**Tuning the volume per atom of ZrTiN2 (C2/m) by strain along [010] under uniaxial stress**

Using r2SCAN in VASP, I searched for the strain along [010] under uniaxial stress at which ZrTiN2 (C2/m) has a volume per atom of 10.94 Å³, within 0.01 Å³. The answer has to come from runs at -0.8, 0, +0.8 and +1.6 %, as I cannot run at any other setting.

The first run, at 0 %, gives 10.85 Å³. So far the value is too low. Since stretching a crystal usually gives it more volume, I moved to +0.8 %, which gives 10.89 Å³.

The linear estimate from the last two runs is about +1.80 %. I used +1.6 %, the nearest setting available, and it gives 10.94 Å³. I accepted this value, since it lies within the tolerance, and made no further runs.

The table below lists all runs described above, in the order in which I made them.

```
strain (%)	volume per atom (Å³)
0	10.85
0.8	10.89
1.6	10.94
```